For GaB2SbN2 (Cm), the question is which pressure yields a lattice parameter b of 7.0491 Å within 0.0800 Å. Calculations with rVV10, carried out in VASP, provide the answer. No settings other than 0, 2, 4 and 8 GPa were considered in the runs.

At 4 GPa, the initial run returns 6.5897 Å. The current value is too low, and the physics offers a clear guide here: pressure usually shortens the lattice parameters. Following this, the search turns to 2 GPa, where the value is 7.0351 Å. The value falls within the tolerance, and the search stops here, having used two runs.